Aim: find the share of W replaced by Mo at which WO3 (P6/mmm) has a lattice parameter a of 7.4326 Å, within 0.0006 Å. Calculations with PBE in the unnamed code. Settings that can be run are limited to 0, 33.3, 66.7 and 100 %.

Starting at 100 %, the result is 7.4305 Å. The starting setting was the end of the available range, and its value was too low. The search can move in one direction only. Next: 33.3 %, giving 7.4358 Å. From a linear estimate through the last two points, the target lies at about 74 %. The nearest setting available is 66.7 %, which gives 7.4330 Å. The run at 66.7 % gives 7.4330 Å, which meets the target. Runs made: three runs.